To find the share of Si replaced by Ge at which Si (diamond) has a maximum zone-centre vibration frequency of 439 cm⁻¹ (within 3 cm⁻¹), I did a series of Tersoff runs with LAMMPS. Bear in mind that the only settings available for runs are 0, 12.5, 50, 75 and 100 %.

I started at 75 %, which gave 434 cm⁻¹.

That is below the target. To see which way the value moves, a second run was needed, and at 12.5 % it gave 527 cm⁻¹.

As the target is bracketed by the runs at 12.5 % and 75 %, I chose a point in between, 50 %, which gave 447 cm⁻¹.

None of the available settings gets within the tolerance. The target of 439 cm⁻¹ sits between the results for 50 % and 75 %, adjacent settings, and the better of them is 75 % with 434 cm⁻¹. A linear interpolation suggests the target would be reached at about 65 %.